### Which of the crystals of three elements came closest to the wanted Debye temperature

Which of 15 crystals of three elements had a Debye temperature of 320 K, within 20 K? To find out, we calculated the Debye temperature of one candidate at a time, using PET-OMat-S in UPET 0.3.1. Before starting, we collected the volume per atom of every candidate from earlier calculations, as shown in the following table.

\begin{tabular}{lrr}
\hline
candidate & structure & volume per atom (Å³) \\
\hline
Al2PN & P-4m2 & 15.048 \\
TaGeC2 & P3m1 & 13.290 \\
SrHfSb2 & R-3m & 30.240 \\
ScInN2 & P4/nmm & 12.300 \\
CoNiAs2 & Pmma & 14.055 \\
Co3NiRu & R3m & 11.623 \\
MnMoP2 & P-3m1 & 13.559 \\
HfGeO4 & I-4m2 & 12.608 \\
VNi4Mo & C2/m & 11.867 \\
Ta2CrC3 & P-3m1 & 10.432 \\
BaCuSn3 & I4mm & 27.582 \\
Pt3IrSi4 & Cm & 15.062 \\
Co2BrN & P3m1 & 14.213 \\
Cu3SbTe4 & Pmm2 & 28.550 \\
PdPt3Si4 & Cc & 15.262 \\
\hline
\end{tabular}

Our choice was guided by earlier results for crystals of three elements. In those, a larger volume per atom had mostly come with a lower Debye temperature.

As the first candidate we took BaCuSn3. The result was 174 K. Since the value was too low, the next candidate needed a smaller volume per atom. We took PdPt3Si4 (15.262 Å³), which gave 322 K. Its result fell within the tolerance of the target, and we ended the search after two runs.